# Matching the electron affinity to a target across films with (11-20) faces

One of 14 films with (11-20) faces is wanted whose electron affinity is 4.65 eV within 0.05 eV. The electron affinity comes from PBEsol+D3(BJ) runs in SIESTA 5.4.2, one crystal per run. Structures were relaxed beforehand with PBE. Earlier calculations give the following band gaps for the candidates.

| candidate | crystal structure | film | band gap (eV) |
|---|---|---|---|
| MgZn3O4(11-20) | P3m1 | 8.2 Å | 1.792 |
| In5As2P3(11-20) | R3m | 8.6 Å | 1.139 |
| AlInHgO4(11-20) | R3m | 8.4 Å | 1.063 |
| AlInCdO4(11-20) | R3m | 6.7 Å | 1.184 |
| Zn3Se2S(11-20) | P3m1 | 8.0 Å | 2.240 |
| MgZn3Se2S2(11-20) | P3m1 | 10.0 Å | 2.346 |
| MgZn2CdO4(11-20) | P3m1 | 5.0 Å | 1.644 |
| Mg2SeS(11-20) | R3m | 4.1 Å | 2.974 |
| CdHgTeSe(11-20) | P3m1 | 6.8 Å | 1.540 |
| GaInP2(11-20) | R3m | 6.1 Å | 0.573 |
| Zn3GeO4(11-20) | R3m | 5.1 Å | 1.515 |
| Al3Ga2Sb4As(11-20) | R3m | 4.3 Å | 1.427 |
| AlInAs2(11-20) | R3m | 6.3 Å | 0.482 |
| B2SbAs(11-20) | P3m1 | 3.6 Å | 0.996 |

Earlier results for films with (11-20) faces show that those with a larger band gap mostly have a smaller electron affinity. This guides the choice of candidates.

The first candidate is Mg2SeS(11-20), with an electron affinity of 3.10 eV. The result is below the target. We move to a smaller band gap and take B2SbAs(11-20) (0.996 eV), which gives 4.21 eV. Below the target. Next is AlInAs2(11-20), whose band gap is smaller at 0.482 eV, with a result of 4.65 eV. This crystal matches the target value 4.65 eV, so the search stops after three runs.